At which strain along [100] under uniaxial stress does the volume per atom of In3Sb2As (Imm2) come to 34.21 Å³, within 0.02 Å³? The question was answered with PBE calculations carried out in the unnamed plane-wave code. Runs are available at -1.5, -0.75, 0, +0.75 and +1.5 % and at no other settings, which means the setting in question can only be one of these.

The initial run is made at 0 % and gives 34.11 Å³. It is known that stretching a crystal usually gives it more volume. With the current value too low, this pointed the search toward +0.75 %, and the run there gave 34.21 Å³. The result is within the tolerance of the target, which concludes the search.